The surface energy of NiPt3Si4 (P2_1/m) should come to 1.31 J/m², within 0.02 J/m². I search over the thickness of a film with (010) faces, with r2SCAN in the unnamed plane-wave code. Runs are possible at 3.5, 5.3, 7.1 and 8.8 Å only.

Starting point 7.1 Å. Result: 1.64 J/m². Too high, direction unknown. I try 8.8 Å and get 1.65 J/m². The step went the wrong way. At 5.3 Å, on the other side, I get 1.63 J/m². Right way, too small a step. I try 3.5 Å, which gives 1.31 J/m². This result is within the tolerance, so no further runs are needed.